## Choosing one of the crystals of space group P-4m2 by its minimum direct gap

Among 13 crystals of space group P-4m2, I searched for the one whose minimum direct gap is 1.03 eV, with a tolerance of 0.10 eV. I calculated the minimum direct gap for each candidate in turn using B3LYP in PySCF 2.15.1. For the geometry of each crystal I used structures relaxed earlier with PBEsol. Since the mean atomic mass was already available for all candidates, I collected it in this table.

| candidate | mean atomic mass (u) |
|---|---|
| TiSiC2 | 25.0 |
| HgCdTe2 | 142.1 |
| Al2AsP | 40.0 |
| Ga2AsP | 61.3 |
| ScNbO4 | 33.6 |
| In2AsP | 83.9 |
| GaAlP2 | 39.7 |
| GeSiC2 | 31.2 |
| GaInN2 | 53.1 |
| GaBP2 | 35.6 |
| NbGaO4 | 37.8 |
| ScInN2 | 46.9 |
| InAlSb2 | 96.3 |

I chose the next candidate based on earlier results for crystals of space group P-4m2, where a higher mean atomic mass usually comes with a smaller minimum direct gap.

I began the search with Al2AsP and obtained 2.93 eV.

This was too high, so I chose a crystal with a higher mean atomic mass next: In2AsP, whose mean atomic mass is 83.9 u. It gave 1.09 eV.

This crystal is the one I was looking for, so the search ended there.